# Search among platinum-doped crystals for a wanted change in volume per atom

Among 11 platinum-doped crystals, we looked for a crystal with a change in volume per atom of 2.46 %, within 0.06 %. Each candidate was calculated separately with PBE in the unnamed code. Earlier calculations had given the distance to the site's neighbours for every candidate. The values were as follows.

| candidate | crystal structure | defect | mean distance to neighbours (Å) |
|---|---|---|---|
| SrPd2As2 | P4/mmm | Pt-doped, cell of 30 atoms | 2.573 |
| Al4CuIr | R-3m | Pt-doped, cell of 24 atoms | 2.570 |
| AuIrMo6 | Pm-3 | Pt-doped, cell of 32 atoms | 2.799 |
| HfFe2 | cubic Laves | Pt-doped, cell of 24 atoms | 2.566 |
| VFeB2 | Amm2 | Pt-doped, cell of 28 atoms | 2.288 |
| Ba2Hg3Pd7O14 | C2/m | Pt-doped, cell of 26 atoms | 1.992 |
| Ti3Ir | Pm-3n | Pt-doped, cell of 32 atoms | 2.823 |
| Al2NiRu | Heusler | Pt-doped, cell of 32 atoms | 2.611 |
| NiPdSi2 | P2_1/m | Pt-doped, cell of 32 atoms | 2.642 |
| FeNi3 | I4/mmm | Pt-doped, cell of 32 atoms | 2.560 |
| Ru | fcc | Pt-doped, cell of 27 atoms | 2.728 |

For platinum-doped crystals, earlier results had shown that the distance to the site's neighbours and the change in volume per atom mostly moved in opposite directions, with a larger distance to the site's neighbours giving a smaller change in volume per atom. We relied on this when choosing.

The calculation for the first candidate, Pt-doped Ti3Ir, gave 0.22 %. With the result too low, we chose Pt-doped VFeB2, whose distance to the site's neighbours of 2.288 Å was smaller. Its calculation gave 2.45 %. With this result close enough to 2.46 %, the search among the crystals was complete.